## Search among crystals that contain sodium for a given effective hole mass

Which of 12 crystals that contain sodium has an effective hole mass of 0.46 mₑ, within 0.10 mₑ? The effective hole mass is calculated with PBE in GPAW 26.7.0, one candidate at a time. Structures were relaxed beforehand with PBEsol.

The table lists the band gap of every candidate, taken from earlier calculations.

```
candidate   structure  band gap (eV)
Na4CrSO8         Amm2           2.76
CsNaPb2Br6     P4/mmm           1.52
CsNaPb2I6      P4/mmm           1.23
Na2CrO4          Cmcm           2.77
CsNaPb2Cl6     P4/mmm           1.93
NaBiTe2           R3m           0.89
NaLiNb2O6          R3           3.16
Na2NbBiO6          R3           1.24
NaAgCl2         P-3m1           1.62
NaAgCl2        P4/mmm           1.31
Na2MoSnO6         R-3           2.34
Na2TaNbO6        P4/m           1.99
```

Guide for crystals that contain sodium, from earlier results: a larger band gap mostly comes with a larger effective hole mass.

CsNaPb2I6 is run first and yields 0.12 mₑ. That is too low, so a crystal with a larger band gap is next: CsNaPb2Br6, at 1.52 eV. It gives 0.15 mₑ. Too low. Next comes NaAgCl2 (P-3m1), with a larger band gap of 1.62 eV, giving 1.36 mₑ. No match found. The expected band gap runs from 1.52 eV to 1.62 eV, based on the results so far and the search rule. No untried candidate lies in this interval. The nearest result was that of CsNaPb2Br6, at 0.15 mₑ.